**Selection among crystals that contain bismuth by band gap**

From a set of 12 crystals that contain bismuth, a crystal with a band gap of 0.716 eV is sought, with a tolerance of 0.100 eV. The band gap is computed for one candidate at a time using HSE06 in the unnamed plane-wave code. Prior to these calculations, all structures were relaxed with PBE+D3(BJ).

The table below gives the known mean atomic mass of every candidate.

```
candidate,structure,mean atomic mass (u)
AuBiS2,P3m1,118
AuBiBr4,Cmmm,121
BiSbTe2Se,R3m,133
TiBiO3,R-3,61
AlBiO3,R-3,57
GaBiTe4,P2/m,132
Bi4Te3S3,R3m,131
BiSbTe3,Cm,143
LiBiSO,P4/nmm,66
Bi2Te2S,R-3m,141
Sc2Bi2Te3Se3,Cm,113
Bi2Te2Se,R-3m,150
```

Among crystals that contain bismuth, a higher mean atomic mass has mostly been found together with a smaller band gap in earlier results, and the search is directed accordingly. Starting with AlBiO3, the result obtained is 4.016 eV. The value lies above the target. The search therefore moves to Bi2Te2Se, whose mean atomic mass of 150 u is higher, and obtains 0.409 eV. This is too low, so a crystal with a lower mean atomic mass is chosen next: Bi2Te2S, with a mean atomic mass of 141 u. It gives 0.483 eV. A straight line through the last two results places the target at a mean atomic mass of about 113 u. Of the remaining candidates, Sc2Bi2Te3Se3 comes closest, at 113 u, and gives 0.782 eV. The value agrees with the target of 0.716 eV within the tolerance, so this crystal is the one being looked for.